# Tuning the mean nearest-neighbour distance of Pt2SiGe (Pmc2_1) by share of Pt replaced by Pd

Goal: a mean nearest-neighbour distance of 2.4624 Å (within 0.0007 Å) for Pt2SiGe (Pmc2_1), reached by changing the share of Pt replaced by Pd. Calculations were done with PET-MAD-S 1.6 in UPET. Runs were only possible at 0, 25, 50, 75 and 100 %.

At 100 %, the first calculation gave 2.4639 Å. After the first run at the end of the range gave too high a value, the only settings left were on one side of it. We ran 50 % next. The result was 2.4517 Å. The target was bracketed by 50 % and 100 %. We ran 75 % next, between the two, and obtained 2.4621 Å. It lay within the tolerance, and the search stopped there.